### A target Debye temperature among crystals of four elements

Which of 16 crystals of four elements has a Debye temperature of 536.76 K, within 20.00 K? To find out, I calculated the Debye temperature with PBEsol in VASP for one candidate after another.

Each candidate's mean nearest-neighbour distance is known from earlier calculations and is given in the following table.

```
candidate   structure  mean nearest-neighbour distance (Å)
ZrSi2SnO8       I-4m2                                 1.72
Y2ScAlO6        P-6m2                                 2.01
LaYSi2O7           C2                                 1.76
GaInTeS        Pmn2_1                                 2.59
SrHf2CdO6       Fm-3m                                 2.21
Zn4CdSe3S2      I-4m2                                 2.40
Zn2AlCuS4       I-42m                                 2.28
Ta2AlRhO8        Imm2                                 1.93
GaBiTeO6         P312                                 2.00
Y3ScGa2N6        C2/m                                 2.27
AlInHgSe4         I-4                                 2.47
Sn4PbTe4Se     I4/mmm                                 3.08
Hf2TiC2N         P3m1                                 2.22
Mg2SiSnO6          R3                                 1.88
Nb2WCN2          P3m1                                 2.19
Sc2InBN4         P2/m                                 1.76
```

The choice of candidates follows earlier results for crystals of four elements: there, those whose mean nearest-neighbour distance is larger mostly have a Debye temperature that is lower.

The search began with ZrSi2SnO8, which gave a Debye temperature of 653.05 K. That is too high, so I moved to a crystal with a larger mean nearest-neighbour distance: Ta2AlRhO8, at 1.93 Å. It gave 546.03 K. With this result within the tolerance, the search is over after two runs, and this is the crystal I was after.